### Which of the crystals of space group C2/m has the formation energy I want?

The question now is which of 11 crystals of space group C2/m has a formation energy of -1.0910 eV/atom, to within 0.1000 eV/atom. I calculate the formation energy with SevenNet-0 in SevenNet, one candidate at a time. Earlier calculations give me the mean nearest-neighbour distance for each candidate, as follows.

```
candidate,mean nearest-neighbour distance (Å)
YScSi2O7,1.741
Ba2Na4SrCaBi4,3.256
Sn2OF5,2.038
AlGa2Cu3O6,1.901
LiTaO3,2.010
ZrHfSi4,2.570
HfTiO4,1.982
Sc3In2N5,2.265
Al5NiCu2Rh2,2.458
AlCu,2.469
Hf2In2O7,2.005
```

Among crystals of space group C2/m, a larger mean nearest-neighbour distance has mostly gone with a higher formation energy in earlier results, so I let that steer the search. My first choice is LiTaO3, with a result of -2.6896 eV/atom. Since the value lies below the target, I choose a crystal with a larger mean nearest-neighbour distance. This is ZrHfSi4 (2.570 Å), which gives -0.6190 eV/atom. A linear estimate from the last two runs gives a mean nearest-neighbour distance of about 2.442 Å. The closest candidate still available is Al5NiCu2Rh2, at 2.458 Å, and it comes out at -0.6327 eV/atom. The result is too high. The next candidate should have a smaller mean nearest-neighbour distance, so I take Sc3In2N5, with 2.265 Å, and obtain -1.0812 eV/atom. That meets the target -1.0910 eV/atom within the tolerance, so the search ends with this crystal.